# Finding a crystal with a given isotopically pure lattice thermal conductivity at 300 K among crystals that contain calcium

Among 13 crystals that contain calcium, I look for one whose isotopically pure lattice thermal conductivity at 300 K is 10.3 W/(m K) within 0.5 W/(m K). Each candidate gets its own r2SCAN calculation in VASP 6.6.1. The mean atomic mass of all candidates is known beforehand. It is given in the following table.

| candidate | structure | mean atomic mass (u) |
|---|---|---|
| Ca2MgSe3 | P-3m1 | 57 |
| Ca2MgS3 | P-3m1 | 33 |
| Sr2CaO3 | P-3m1 | 44 |
| CaO | rock salt | 28 |
| CaF2 | fluorite | 26 |
| Ca6GeO8 | Fm-3m | 29 |
| Ca2MgTe3 | P-3m1 | 81 |
| CaHgF4 | P4/nmm | 53 |
| CaIn2O4 | spinel | 48 |
| CaMg2AsP | P3m1 | 39 |
| Sr2CaSe3 | P-3m1 | 75 |
| CaHgF4 | P4/mmm | 53 |
| CaAlSbO | P6_3mc | 51 |

In earlier results for crystals that contain calcium, the isotopically pure lattice thermal conductivity at 300 K mostly went down when the mean atomic mass went up. This guides the search.

For CaHgF4 (P4/mmm), the first candidate, the isotopically pure lattice thermal conductivity at 300 K comes out as 3.3 W/(m K). The result is below the target. Next is CaMg2AsP, with a lower mean atomic mass of 39 u, which gives 6.3 W/(m K). That is too low, so I take a crystal with a lower mean atomic mass next: Ca6GeO8, whose mean atomic mass is 29 u. It gives 10.0 W/(m K). That matches the target of 10.3 W/(m K) within the tolerance, and I stop after three runs.